Which of 11 crystals that contain iodine has a mean nearest-neighbour distance of 2.9369 Å, within 0.0400 Å? We calculated the mean nearest-neighbour distance with PBEsol in Quantum ESPRESSO 7.5, one candidate at a time. The known values of the mean atomic mass for the candidates are given in the following table.

```
candidate           mean atomic mass (u)
ScV2IN2 (P-6m2)                       50
Cs2PbI3Cl3 (R3m)                     107
TlBiI4 (Cmmm)                        153
ScP2S4I (P4/mmm)                      45
Ba2PI (R-3m)                         108
KI (CsCl type)                        83
Li4IBr3 (Pm-3m)                       49
CuAuICl (Pmm2)                       106
Cs2AuAsI6 (P4/mmm)                   130
Rb2PtI6 (Fm-3m)                      125
Li4I2O (I4/mmm)                       43
```

Among crystals that contain iodine, a higher mean atomic mass has mostly been found together with a larger mean nearest-neighbour distance in earlier results, and the selection of candidates was guided accordingly.

1. The calculation for Ba2PI, taken first, gives 3.2864 Å.
2. The value lies above the target. The next candidate, CuAuICl, has a lower mean atomic mass of 106 u and gives 2.4644 Å.
3. Since the result is too low, Cs2PbI3Cl3, whose mean atomic mass is higher at 107 u, was calculated next, giving 2.9654 Å.

As this value matches the target within the tolerance, the search ends with this crystal, after three runs in total.